ZnCdSn2O6 (R3): the biaxial strain in the (0001) plane required for a given volume per atom

For ZnCdSn2O6 (R3), the biaxial strain in the (0001) plane was sought at which the volume per atom equals 12.847 Å³, within 0.009 Å³. The answer was obtained from SevenNet-0 calculations in SevenNet. The answer has to be looked for among -0.5, 0, +0.5 and +1 %, since runs are possible at these settings only.

At 0 %, the first run gave 12.725 Å³. Because the result so far was too low and stretching a crystal usually gives it more volume, +1 % was chosen next. It gave 12.843 Å³. This lies within the tolerance, and the search was stopped after two runs.